The search runs over 12 crystals that contain tin. The target band gap is 6.613 eV, within 0.100 eV. One candidate at a time gets a PBE0@PBE calculation in GPAW. One point on the geometry. The structures come from an earlier relaxation with PBEsol.

Each candidate comes with a known mean atomic mass. The table shows these values.

| candidate | mean atomic mass (u) |
|---|---|
| Ge2SnTe2Se (P3m1) | 99.69 |
| In4Si2GeSnO14 (Cm) | 42.31 |
| In2GeSnO6 (R3) | 51.70 |
| BaSn3Pb2O9 (P4/mmm) | 70.12 |
| In2SiSnO7 (Cm) | 44.40 |
| CsRbSnCl6 (F-43m) | 61.09 |
| Si7Sn (P-4m2) | 39.41 |
| SnSiO4 (P321) | 35.13 |
| GeSnO4 (P-42_1m) | 42.56 |
| MgZnGeSnO6 (R3) | 37.70 |
| CaSnB2O6 (R-3) | 27.64 |
| Si3Sn (P-4m2) | 50.74 |

Earlier results for crystals that contain tin show a trend. Those with a higher mean atomic mass mostly have a smaller band gap. We use this to guide the choice.

We start with In2GeSnO6. The result is 2.938 eV.

We fell short. So we pick CaSnB2O6, which has a lower mean atomic mass of 27.64 u. The result is 6.587 eV.

That result falls inside the tolerance. The search ends here with this crystal, after two runs.